## Finding the biaxial strain in the (010) plane at which In2Au3Sn3 (Pm) reaches the wanted mean nearest-neighbour distance

Using PBE in VASP, we search for the biaxial strain in the (010) plane at which the mean nearest-neighbour distance of In2Au3Sn3 (Pm) equals 2.860 Å within 0.001 Å. The available settings are limited to -3.6, -2.4, -1.2 and 0 %.

Run 1 at 0 % gives 2.871 Å. It is known that stretching a crystal usually moves its atoms apart. With the value too high, the next setting is -1.2 %, and it gives 2.866 Å. A straight line through the last two results meets the target at about -2.6 %, so we run at the nearest available setting, -2.4 %, and get 2.860 Å. The result meets the target of 2.860 Å within tolerance, and the search is complete.

All runs described above, in the order made:

```
strain (%),mean nearest-neighbour distance (Å)
0,2.871
-1.2,2.866
-2.4,2.860
```